## Finding the strain along [001] under uniaxial stress that gives Pb2TeS (C2/m) a target transverse strain

Problem: find the strain along [001] under uniaxial stress for which the transverse strain of Pb2TeS (C2/m) is 0.53 %, within 0.10 %. Method: calculations with PET-OMat-S, carried out in UPET. Keep in mind that the crystal can be computed at -3, -1.5, +1.5 and +3 % only.

Starting at −3 %, we obtain 1.00 %. It is known that a crystal that is stretched in one direction usually shrinks across it. Since the value so far is too high, this points the search toward −1.5 %, and that setting gives 0.50 %. That result is close enough to 0.53 %, and the search stops after two runs. An interpolation between the runs places exactly 0.53 % at about −1.59 %.